At which strain along [0001] under uniaxial stress does the band gap of ZnS (P6_3mc) come to 2.149 eV, within 0.007 eV? Calculations with PBEsol in Elk 10.4.9 answer this. Runs are available only at the following settings: -1, 0, +1 and +2 %.

Starting at 0 %, the calculation gives 2.115 eV. Since the result lies below the target and one run says nothing about the trend, a second run is made at +1 %. It yields 2.060 eV. A linear estimate based on the last two runs suggests -0.6 %. Since -1 % is the nearest setting available, that is where the next run goes. It gives 2.144 eV. The result lies within the tolerance, and the search is finished.

The table below lists all of these runs in the order in which they were made.

| strain (%) | band gap (eV) |
|---|---|
| 0 | 2.115 |
| 1 | 2.060 |
| -1 | 2.144 |